## Crystals that contain fluorine: crystal with a given minimum direct gap

Task: among 10 crystals that contain fluorine, find one with a minimum direct gap of 1.60 eV (tolerance 0.20 eV). Method: PBE+D3, in CP2K 2026.2, one candidate per run. Structures: relaxed with PBE before these calculations. Each candidate, with its mean atomic mass, which is already known:

```json
[
  {"candidate": "CaLiGaF6", "structure": "P-31c", "mean atomic mass (u)": 25.6},
  {"candidate": "BaZnAsF", "structure": "P4/nmm", "mean atomic mass (u)": 74.2},
  {"candidate": "MgZnF4", "structure": "P-42_1m", "mean atomic mass (u)": 27.6},
  {"candidate": "Ca3PbF8", "structure": "Cmmm", "mean atomic mass (u)": 40.0},
  {"candidate": "CaLiAlF6", "structure": "P-31c", "mean atomic mass (u)": 20.9},
  {"candidate": "Sr3PbF8", "structure": "Cmmm", "mean atomic mass (u)": 51.8},
  {"candidate": "BaZnNF", "structure": "P4/nmm", "mean atomic mass (u)": 58.9},
  {"candidate": "Cs2GaAgF6", "structure": "Fm-3m", "mean atomic mass (u)": 55.7},
  {"candidate": "CaLiInF6", "structure": "P-31c", "mean atomic mass (u)": 30.6},
  {"candidate": "BaZnPF", "structure": "P4/nmm", "mean atomic mass (u)": 63.2}
]
```

Among crystals that contain fluorine, a higher mean atomic mass has mostly gone with a smaller minimum direct gap in earlier results. The choice of candidate follows this trend. Run 1, CaLiAlF6: 7.67 eV. Above the target, so the choice moves to a higher mean atomic mass. BaZnPF (63.2 u) gives 0.43 eV. Estimate (straight line, last two results): mean atomic mass of 56.4 u. Remaining candidate closest to it: Cs2GaAgF6, 55.7 u. Result: 2.69 eV. The last two results, joined by a straight line, place the target near a mean atomic mass of 59.3 u. BaZnNF, with 58.9 u, comes nearest and gives 1.53 eV. This meets the target of 1.60 eV, so the search ends with this crystal.